Finding the pressure that gives Cs2AgBiBr6 (Fm-3m) a chosen lattice parameter a

Calculations with r2SCAN in GPAW are used to find out at which pressure the lattice parameter a of Cs2AgBiBr6 (Fm-3m) equals 10.93 Å, within 0.02 Å. Only the following settings are available for runs: 0, 1, 2 and 4 GPa.

We begin at 1 GPa and obtain 11.22 Å. Because pressure usually shortens the lattice parameters, a result that is too high points toward 4 GPa. Running at 4 GPa, we obtain 10.92 Å. With 10.92 Å at 4 GPa, the target is met. In total we needed two runs. An interpolation between the runs places the exact value of 10.93 Å at about 3.90 GPa.